Search among crystals that contain cadmium for a given maximum zone-centre phonon frequency without LO shift

Sought among 15 crystals that contain cadmium: a maximum zone-centre phonon frequency without LO shift of 306.36 cm⁻¹, within 8.00 cm⁻¹. Candidates are calculated one at a time with Stillinger-Weber in LAMMPS 22 Jul 2025.

Each candidate's volume per atom is already known from earlier calculations:

| candidate | structure | volume per atom (Å³) |
|---|---|---|
| ZnCdHgTe3 | Cm | 31.90 |
| ZnCd3Se4 | P2_1 | 26.38 |
| Zn5CdTe3S3 | P3m1 | 24.75 |
| Zn2CdTe2Se | P3m1 | 28.04 |
| Cd3Hg3Se2S4 | Cm | 25.92 |
| Zn3CdTe2Se2 | P-4m2 | 26.70 |
| Zn4CdTe5 | R3m | 29.43 |
| Cd5Te3Se2 | I-4m2 | 31.37 |
| Cd6SeS5 | Cm | 25.29 |
| CdHg2SeS2 | Cmc2_1 | 25.96 |
| HgCdTe2 | P-4m2 | 33.84 |
| Zn2Cd4SeS5 | P3m1 | 23.39 |
| CdHgS2 | Pmn2_1 | 24.98 |
| ZnCdHg2Te4 | Pmm2 | 32.34 |
| CdHgS2 | P3m1 | 24.98 |

Previous results for crystals that contain cadmium mostly pair a larger volume per atom with a lower maximum zone-centre phonon frequency without LO shift, and candidates are chosen accordingly.

Candidate 1 is Zn5CdTe3S3, with a maximum zone-centre phonon frequency without LO shift of 437.08 cm⁻¹. Above the target, so a larger volume per atom is tried next. Cd5Te3Se2, at 31.37 Å³, gives 240.01 cm⁻¹. Linear estimate for volume per atom: about 29.14 Å³. Next Zn4CdTe5, the nearest remaining at 29.43 Å³: 274.86 cm⁻¹. A straight line through the last two results gives a volume per atom of about 27.68 Å³. The nearest candidate left, Zn2CdTe2Se with 28.04 Å³, gives 300.83 cm⁻¹. Match found after four runs: this crystal meets 306.36 cm⁻¹ within tolerance.